### Mean nearest-neighbour distance of In2Ag (I4/mmm) as a function of pressure

Using PBE in VASP 6.6.1, I searched for the pressure at which In2Ag (I4/mmm) has a mean nearest-neighbour distance of 3.039 Å, within 0.002 Å. Calculations are possible at 0, 0.5, 1, 1.5 and 2 GPa only, and at no other setting.

I started at 0.5 GPa, which gives 3.055 Å. So far the value is too high. Since pressure usually brings the atoms closer together, I moved to 1.5 GPa, which gives 3.039 Å. I accepted this value, since it lies within the tolerance, and made no further runs.